Goal: a minimum direct gap of 1.623 eV for BiSbSeO2 (Cmmm), within 0.007 eV, by choice of biaxial strain in the (001) plane. The runs are done with HSE06 in VASP. The geometries used here come from earlier relaxations with r2SCAN. The calculations can be set up for the following settings and no others: -2.25, -1.5, -0.75 and 0 %.

A first run at 0 % returns 1.701 eV. The first result, taken at an end of the range, was too high. This leaves only one direction open. Running with -1.5 % gives 1.622 eV.

The deviation from the target of 1.623 eV is within the tolerance, so no further runs are needed. Interpolated between the runs, 1.623 eV corresponds to about -1.481 %.